This search covers 13 crystals of three elements. The aim is a volume per atom of 24.1 Å³, within 0.8 Å³, calculated with PBEsol in VASP, one crystal after another. The mean atomic mass is already known for every candidate:

| candidate | mean atomic mass (u) |
|---|---|
| Li2Ge2O5 (Ccc2) | 26.57 |
| Al2CuAg (R3m) | 56.34 |
| CsCuI3 (P6_3/mmc) | 115.43 |
| Cd5HgSe6 (Cm) | 103.04 |
| ZrMoSi4 (P2) | 49.92 |
| CaSnBi2 (P4/mmm) | 144.19 |
| Hg5Te4S (R3m) | 154.54 |
| Hf4CN2 (Cmme) | 107.71 |
| Mg2Ni3B (R-3m) | 39.25 |
| Ti2Al5Ag (P2) | 42.31 |
| InAgS2 (P-4m2) | 71.70 |
| CrFeGe (P6_3/mmc) | 60.16 |
| HfSnS4 (P2_1) | 70.91 |

For crystals of three elements, earlier results link a higher mean atomic mass to a larger volume per atom in most cases. That guides which candidate comes next.

Starting candidate CaSnBi2. Result: 28.5 Å³. Since the value is too high, we try CsCuI3, which has a lower mean atomic mass (115.43 u). Result: 34.8 Å³. Against expectation, CsCuI3 takes us further from the target. Clearly the mean atomic mass is not the only factor. We carry on. We need a lower value and turn to Al2CuAg, with a lower mean atomic mass of 56.34 u. It returns 15.0 Å³. We fit a straight line to the last two results and find a mean atomic mass of about 83.50 u. Among the rest, InAgS2 (71.70 u) is nearest. It gives 23.8 Å³. The result meets the target of 24.1 Å³, so this crystal is the answer.